**Finding the biaxial strain in the (001) plane that gives YPtSb (half-Heusler) a target band gap**

At which biaxial strain in the (001) plane does the band gap of YPtSb (half-Heusler) reach 0.35 eV, within 0.01 eV? Calculations with PBEsol in the unnamed plane-wave code answer this. Calculations are available only at the following settings: -2, -1, 0 and +1 %.

The search begins at -1 %, with a result of 0.40 eV.

The value is above the target, but the direction is not yet known, so we try -2 %. This gives 0.43 eV.

A straight line through the last two runs reaches the target at about +0.7 %. The nearest available setting is +1 %, which gives 0.20 eV.

The results at -1 % and +1 % enclose the target. A run at 0 % gives 0.35 eV.

This lies within the tolerance of the target, so the search ends after four runs.